Here we have 9 crystals that contain rubidium, and we want the one whose band gap is 5.597 eV, give or take 0.400 eV. The band gap of each candidate gets calculated with G0W0@PBE in VASP, one after the other. These calculations start from structures relaxed earlier with another method, namely r2SCAN. Here is the mean atomic mass of each candidate, which is already known:

| candidate | mean atomic mass (u) |
|---|---|
| RbPF6 (R-3) | 29 |
| RbYBr2Cl2 (R3m) | 68 |
| Rb2SiF6 (Fm-3m) | 35 |
| Rb2Pt3S4 (Fmmm) | 98 |
| Rb2TeBr6 (Fm-3m) | 86 |
| RbI (rock salt) | 106 |
| Rb2Pt3Se4 (Fmmm) | 119 |
| Rb2TaNbO6 (Pmm2) | 54 |
| RbKTiCl6 (F-43m) | 43 |

Going by earlier results for crystals that contain rubidium, those whose mean atomic mass is higher mostly have a band gap that is smaller. That steers the next pick.

Starting with RbPF6, we get a band gap of 12.202 eV. That is too high, so a crystal with a higher mean atomic mass comes next: Rb2Pt3S4, with a mean atomic mass of 98 u. It gives 2.366 eV. If the change between the last two results were linear, the target would sit at a mean atomic mass of about 75 u. Among those left, RbYBr2Cl2 is closest at 68 u. It gives 6.445 eV. The value is too high. A crystal with a higher mean atomic mass is taken next, Rb2TeBr6 (86 u), and gives 3.208 eV. So this is where the search ends up after four runs. From the results so far and the rule we used to steer it, the crystal we want should have a mean atomic mass between 68 u and 86 u, with 5.597 eV as the goal. None of the candidates we haven't tried yet falls inside that range. The closest result was for RbYBr2Cl2, at 6.445 eV.